In this example, the question is which of 10 films that contain tellurium has an electron affinity of 4.2 eV, within 0.1 eV. We calculate the electron affinity for one candidate at a time, using HSE06@PBE in GPAW. Before these calculations, the crystal structures had been relaxed with PBE.

From earlier calculations we already know the band gap of each candidate. The table lists them.

```
candidate           crystal structure                     film  band gap (eV)
Zn3Te2S(010)                       Cm                   12.6 Å            2.2
As2Te3(100)                      C2/m                   20.9 Å            0.9
Cd3Te2Se(010)                    Imm2                    6.9 Å            2.2
Mg2Cd2TeSe3(11-20)               P3m1                   11.0 Å            2.4
Cd2HgTe3(100)                   I-4m2                    4.7 Å            2.2
Hg3Te2Se(110)                       –  14 Å, Se at the surface            0.5
Pb3Te2Se(10-10)                 P-3m1                   11.8 Å            0.9
Ge2SnTe2Se(11-20)                P3m1                    8.4 Å            1.1
CdTe(10-10)                  wurtzite                   16.2 Å            1.7
LiInTe2(110)                    I-42d                    9.2 Å            2.4
```

For films that contain tellurium, earlier results show a common pattern: when the band gap is larger, the electron affinity is mostly smaller. Let's use that to pick candidates.

To start, we calculate Cd2HgTe3(100) and obtain 3.5 eV. This is too low, so a crystal with a smaller band gap is taken next: Ge2SnTe2Se(11-20), with 1.1 eV. It gives 3.9 eV. Because the result is too low, we choose Hg3Te2Se(110), whose band gap of 0.5 eV is smaller. Its result is 5.0 eV. That is too high, so next is a crystal with a larger band gap: As2Te3(100), at 0.9 eV. It gives 4.2 eV. That value is close enough to the target of 4.2 eV, and this crystal is the one the search was after. It took four runs.